This search goes through 15 crystals that contain carbon, calculating one density at a time with PBEsol in VASP, until one comes within 0.400 g/cm³ of 4.017 g/cm³.

The following table shows the known mean atomic mass of each candidate.

```
candidate    structure  mean atomic mass (u)
Mn6GeSnC2       P4/mmm                 54.50
Si2CSO              Cc                 23.25
LaRh2B2C        I4/mmm                 63.06
ZrTiCN             R3m                 41.28
Ta4W4SiCN4        C222                111.09
TiTaCr2C2         P4mm                 59.47
Sc4CN3           Pm-3m                 29.23
ScVInC           P-6m2                 55.68
Ti2AlC            R-3m                 33.68
CsLa2AsC          P4mm                 99.53
Nb3Si5Ge4C4         Pm                 47.36
Hf5C4N            R-3m                 95.45
CdSe2C2             Pc                 58.87
Zr3C2N          I4/mmm                 51.95
Zr2Nb2CN3         R-3m                 52.79
```

We can narrow the search with a trend seen in earlier results for crystals that contain carbon: those with a higher mean atomic mass mostly also have a higher density. A first calculation for TiTaCr2C2 gives 8.998 g/cm³. The value lies above the target. We therefore choose a crystal with a lower mean atomic mass, namely Si2CSO (23.25 u), which gives 2.465 g/cm³. Drawing a straight line through the previous two points, the target should be near a mean atomic mass of 31.85 u. The nearest remaining candidate is Ti2AlC, at 33.68 u, which gives 4.083 g/cm³. This result meets the tolerance, so this crystal is the one we wanted.